### Target density of states near the Fermi level among crystals with the rock-salt structure

The task is to find, among 15 crystals with the rock-salt structure, a crystal with a density of states near the Fermi level of 0.13 states/eV per atom, within 0.03 states/eV per atom. Candidates are calculated one at a time with PW91 in GPAW. Values of mean nearest-neighbour distance for all candidates are available from previous calculations:

| candidate | mean nearest-neighbour distance (Å) |
|---|---|
| ScN | 2.25 |
| LaS | 2.94 |
| BiSe | 3.08 |
| MoC | 2.18 |
| GaP | 2.59 |
| ZrN | 2.29 |
| TiC | 2.17 |
| HfC | 2.33 |
| NiSb | 2.63 |
| YSe | 2.88 |
| LaTe | 3.24 |
| InN | 2.35 |
| SnAs | 2.90 |
| NbC | 2.24 |
| BiTe | 3.24 |

As a guide, earlier data on crystals with the rock-salt structure show that the density of states near the Fermi level is mostly higher for those whose mean nearest-neighbour distance is larger.

First, LaTe is calculated. Its density of states near the Fermi level is 0.73 states/eV per atom. Too high. Moving to a smaller mean nearest-neighbour distance, the next candidate is HfC (2.33 Å), with a result of 0.14 states/eV per atom. The search ends here, since this crystal meets the target within the tolerance.